For TiNbCu2 (Pmm2), we look for the pressure at which the lattice parameter a comes to 2.727 Å, allowing a deviation of 0.002 Å. Each run uses PBE in GPAW. Calculations are available only at the following settings: 0, 2, 4 and 8 GPa.

The first run, at 0 GPa, gives 2.734 Å. Physics tells us that pressure usually shortens the lattice parameters. With the current value too high, the search moves to 2 GPa, which gives 2.722 Å. No setting meets the target of 2.727 Å. Its value falls between the results for 0 GPa and 2 GPa, which are neighbours, but both miss it. Of the two, 2 GPa comes closest at 2.722 Å, and linear interpolation places the target at about 1.2 GPa.